The pressure at which Mn3Al6CoCu2 (P4/mmm) reaches a given net spin moment per atom

At what pressure does the net spin moment per atom of Mn3Al6CoCu2 (P4/mmm) come to 0.45 μB, within 0.01 μB? This is answered by calculations with PBEsol, carried out in Quantum ESPRESSO. Within this data set, results can only be looked up at 0, 5, 10 and 20 GPa.

The search starts at 0 GPa, where the result is 0.53 μB.

The first run used a setting at one end of the available range, and its value came out too high. Only settings on one side of it remain, so the next run uses 5 GPa. It gives 0.48 μB.

A straight line through the last two runs reaches the target at about 8.0 GPa. The nearest available setting is 10 GPa, which gives 0.45 μB.

The result is within the tolerance, so the search stops here.